Which of 13 crystals that contain gallium has a formation energy of -1.0973 eV/atom, within 0.0800 eV/atom? Calculations in SevenNet 0.13.0 with SevenNet-l3i5 answer this, one candidate after another.

We already have the volume per atom of each candidate from earlier calculations. The values are as follows.

```
candidate             volume per atom (Å³)
AlGaIn3Sb5 (Cm)                      33.79
Ga6InSb5N2 (R3m)                     24.61
ZnGaInTe4 (I-4)                      33.27
ZnAlGaO4 (R3m)                       10.65
GaAlSb2 (P-4m2)                      29.92
YGaPt2 (P6_3/mmc)                    19.09
Ga2CdO4 (spinel)                     11.95
Zn2Ga2O5 (P6_3/mmc)                  11.38
TaGaO4 (Cmc2_1)                      12.90
Ga3SbAs2 (Imm2)                      25.62
AlGaIn4As4P2 (P1)                    26.53
ScGaO3 (R-3)                         10.98
GaInAsP (I2_12_12_1)                 25.07
```

Among crystals that contain gallium, a larger volume per atom mostly goes with a higher formation energy. Earlier results show this. We use it to choose the next candidate. The search begins with ScGaO3, which gives -2.6398 eV/atom. The value lies below the target. So the next candidate should have a larger volume per atom. We take GaInAsP, whose volume per atom is 25.07 Å³. The result is -0.3063 eV/atom. By a straight line through the last two results, the target lies near a volume per atom of 20.29 Å³. We take YGaPt2, whose volume per atom of 19.09 Å³ is closest among those left. It gives -1.0566 eV/atom. The value for YGaPt2 is -1.0566 eV/atom. This meets the target of -1.0973 eV/atom.